### Tuning the in-plane stress of Sr3Fe2O6 (I4/mmm) through the biaxial strain in the (110) plane

The in-plane stress of Sr3Fe2O6 (I4/mmm) is to be brought to 2.8 GPa, within 0.6 GPa, by choice of the biaxial strain in the (110) plane. Runs at several settings are calculated with PET-OMat-S in UPET. Runs can be performed at the following settings only: -2.4, -1.2, +1.2 and +2.4 %.

The first run is made at -2.4 %, and -6.3 GPa is obtained.
It is known that more stretching needs more tensile stress. With the current value too low, the search was therefore moved to -1.2 %, which gave -3.0 GPa.
From a straight line through the last two results, the target is expected near +0.9 %. The run is made at +1.2 % and gives 2.7 GPa.
This result is accepted, as it falls within the tolerance of the target. The search required three runs.